Which of 9 arsenic-doped crystals that contain tin has a substitution energy of 0.383 eV, within 0.070 eV? We calculate the substitution energy with MACE-MPA-0 in MACE, one candidate after another.

The table below collects the change in volume per atom of every candidate from earlier calculations.

\begin{tabular}{lrrr}
\hline
candidate & crystal structure & defect & change in volume (\%) \\
\hline
Ba5Sn3 & I4/mcm & As-doped, cell of 32 atoms & -1.707 \\
Sn2TeS3 & R-3m & As-doped, cell of 24 atoms & 0.465 \\
Si3Ge4Sn & Pmm2 & As-doped, cell of 32 atoms & 0.047 \\
Si3Sn & P-4m2 & As-doped, cell of 32 atoms & -1.602 \\
Si9Sn & R3m & As-doped, cell of 40 atoms & -1.484 \\
Si2Ge2SnC & P3m1 & As-doped, −2\% biaxial strain in the (0001) plane, cell of 24 atoms & -0.032 \\
SnO2 & Pa-3 & As-doped, cell of 24 atoms & 10.430 \\
GeSn & Imm2 & As-doped, cell of 30 atoms & 0.379 \\
Si4GeSn & P3m1 & As-doped, cell of 36 atoms & -1.448 \\
\hline
\end{tabular}

Earlier results for arsenic-doped crystals that contain tin show that those with a larger change in volume per atom mostly have a higher substitution energy. This guides the choice of candidates.

We begin with As-doped SnO2, which gives 6.488 eV. Since the result is too high, the next candidate has a smaller change in volume per atom. We choose As-doped Si3Ge4Sn (0.047 %) and obtain -0.148 eV. From a linear estimate through the last two results, the target lies at a change in volume per atom of about 0.878 %. The closest remaining crystal, As-doped Sn2TeS3 (0.465 %), gives 1.210 eV. We continue with As-doped GeSn, whose change in volume per atom is smaller at 0.379 %, because the last result is too high. This yields -0.005 eV. None of the untried candidates has a change in volume per atom between 0.379 % and 0.465 %, the range in which the results so far and the search rule place the wanted crystal. The search therefore ends after four runs without finding it. The closest value belongs to As-doped GeSn, at -0.005 eV.